The question here is at which pressure the volume per atom of ScHO2 (Cmc2_1) reaches 9.895 Å³, to within 0.030 Å³. We answer it with rev-vdW-DF2 calculations in VASP. We can run calculations at 0, 2, 4 and 6 GPa and at no other settings.

Starting at 0 GPa, the result is 10.582 Å³. So far the result is too high, and we know that pressure lowers the volume per atom. That points to 4 GPa as the next setting. It gives 10.104 Å³. A linear estimate from the last two runs gives about 5.7 GPa. The nearest setting we can use is 6 GPa, and it yields 9.906 Å³. The result lies within the tolerance, which ends the search after three runs.